The question is at which share of As replaced by Sb the mean nearest-neighbour distance of Mg3As2 (Pn-3m) reaches 2.737 Å, within 0.010 Å. We answer it with PBEsol calculations in VASP 6.6.1. No settings other than 0, 25, 50, 75 and 100 % can be used for a run.

The first run, at 25 %, gives 2.676 Å.
The result lies below the target. Since one run gives no direction, we probe at 50 % and get 2.706 Å.
The last two runs, joined by a straight line, point to roughly 76 %. At 75 %, the nearest setting available, the result is 2.732 Å.
That is close enough to the target, and no further run is needed.